# Screening crystals of three elements for a chosen Fermi velocity

Among 13 crystals of three elements, we look for one whose Fermi velocity equals 5.1 ×10⁵ m/s to within 0.3 ×10⁵ m/s. The Fermi velocity is calculated with HSE12 in the unnamed code, one candidate after another. The geometries entering these calculations come from a prior relaxation with r2SCAN.

The mean atomic mass of each candidate is known beforehand and is listed below.

```json
[
  {"candidate": "Sc2SeS", "structure": "R-3m", "mean atomic mass (u)": 50},
  {"candidate": "La2ZnSi", "structure": "Amm2", "mean atomic mass (u)": 93},
  {"candidate": "NiAuSn2", "structure": "P-3m1", "mean atomic mass (u)": 123},
  {"candidate": "La2AlSi", "structure": "Amm2", "mean atomic mass (u)": 83},
  {"candidate": "CoAuSn2", "structure": "P-3m1", "mean atomic mass (u)": 123},
  {"candidate": "Sc2TeSe", "structure": "R-3m", "mean atomic mass (u)": 74},
  {"candidate": "AgPtBi2", "structure": "P-3m1", "mean atomic mass (u)": 180},
  {"candidate": "Ti2SiGe", "structure": "Cmmm", "mean atomic mass (u)": 49},
  {"candidate": "W2SiGe", "structure": "Cmmm", "mean atomic mass (u)": 117},
  {"candidate": "Ta2SiGe", "structure": "Cmmm", "mean atomic mass (u)": 116},
  {"candidate": "La2SiGe", "structure": "Amm2", "mean atomic mass (u)": 95},
  {"candidate": "La2InSi", "structure": "Amm2", "mean atomic mass (u)": 105},
  {"candidate": "Mo2SiGe", "structure": "Cmmm", "mean atomic mass (u)": 73}
]
```

Earlier results for crystals of three elements show that those with a higher mean atomic mass mostly have a higher Fermi velocity, and this guides our choice among the candidates. For the first candidate, Mo2SiGe, the Fermi velocity comes to 7.0 ×10⁵ m/s. Since the result is too high, Sc2SeS comes next. Its mean atomic mass of 50 u is lower. The calculation gives 5.2 ×10⁵ m/s. With this result inside the tolerance, we have found the crystal we were looking for.